Among films that contain fluorine, one with the right minimum direct gap

The goal is a crystal with a minimum direct gap of 6.48 eV, within 0.20 eV, from a pool of 8 films that contain fluorine. Calculations with r2SCAN+rVV10, run in the unnamed code, check the candidates one by one.

Each candidate's mean nearest-neighbour distance has been calculated before. The values are as follows.

```
candidate        crystal structure                   film  mean nearest-neighbour distance (Å)
Cs2PtBr4F2(110)                  –  8 Å, F at the surface                               2.4718
SrGeF6(001)                  Fm-3m                 12.6 Å                               1.8642
Cs2SiF6(110)                 Fm-3m                 12.5 Å                               1.9976
Cs3AlF6(110)                 Fm-3m                 13.0 Å                               2.1446
BaNiF6(11-20)                 R-3m                  7.3 Å                               1.8910
CaF2(110)                 fluorite                 15.1 Å                               2.3077
CaClF(11-20)              P6_3/mmc                  5.9 Å                               2.3741
NaMgF3(001)                   Pnma                  5.4 Å                               1.9848
```

A pattern from earlier results for films that contain fluorine helps here: those whose mean nearest-neighbour distance is larger mostly have a minimum direct gap that is smaller.

Calculated first, CaClF(11-20) yields a minimum direct gap of 5.63 eV.

The result lies below the target. We move to a crystal with a smaller mean nearest-neighbour distance, CaF2(110) (2.3077 Å), and get 6.49 eV.

CaF2(110) gives 6.49 eV, close enough to 6.48 eV, and the search is complete after two runs.